## Matching a set minimum direct gap within a group of crystals that contain gallium

Calculations with HSE06 in the unnamed code search 9 crystals that contain gallium for a minimum direct gap of 1.44 eV, within 0.10 eV. One candidate is calculated at a time. The crystal structures had been relaxed with PBE before these calculations. The table lists the candidates with their known mean atomic mass.

```
candidate	structure	mean atomic mass (u)
GaIn4P5	I-4m2	68.4
Ba2GaPO6	Pmm2	47.1
Lu4NbGaO10	Cc	63.9
AlGaIn2O6	P-6m2	42.2
GaAuAsCl	I2_12_12_1	94.3
ScGaSi2O7	C2	25.7
Ga2AsP	R3m	61.3
ScAlGa6O12	P1	34.1
GaHO2	Pnma	25.7
```

For crystals that contain gallium, earlier results link a higher mean atomic mass with a smaller minimum direct gap in most cases. The choice of the next candidate followed this rule. First, ScAlGa6O12 is tried. It gives a minimum direct gap of 4.43 eV. This exceeds the target. Lu4NbGaO10 is chosen next, since its mean atomic mass of 63.9 u is higher. The result is 5.07 eV. For Lu4NbGaO10, the value went the wrong way. So the mean atomic mass alone does not decide the result. The search goes on. To bring the result down, GaAuAsCl is calculated next, with a higher mean atomic mass of 94.3 u. It gives 1.46 eV. This is the crystal that was looked for. No further crystals were checked.